The question here is which of 15 crystals of three elements has a shear modulus of 32.4 GPa, within 3.0 GPa. The shear modulus is calculated with PBEsol in VASP, for one candidate at a time.

The volume per atom of each candidate is already known from earlier calculations and is listed in the following table.

```
candidate,structure,volume per atom (Å³)
Cd4TeSe3,Pmm2,29.6
Cd4SeS3,Amm2,25.6
W3MoSi8,Cmmm,13.4
Sr6ZrO8,Fm-3m,17.1
In2CdS4,spinel,22.8
Sr3MgSe4,Pm-3m,27.9
CdPb3Se4,Pm-3m,27.0
SrZrO3,P4/mbm,13.8
TlGeI3,cubic perovskite,37.6
CaMg2Sb2,P-3m1,27.9
Si5Sn2Pb,Cmm2,25.4
ZnBeS2,P6_3mc,16.7
NbGaO4,I-4m2,12.2
HfZnO3,R3c,11.4
HgCdTe2,R3m,34.4
```

Earlier results for crystals of three elements show that those with a larger volume per atom mostly have a lower shear modulus. This guides the choice among the candidates. The search starts with CaMg2Sb2, and the result is 27.4 GPa. Since the result falls short of the target, we turn to a smaller volume per atom and take CdPb3Se4, with 27.0 Å³, which gives 28.2 GPa. As the last result is too low, we move to Si5Sn2Pb, whose volume per atom is smaller at 25.4 Å³, and obtain 33.7 GPa. The value lies within the tolerance, so this is the crystal the search was meant to find.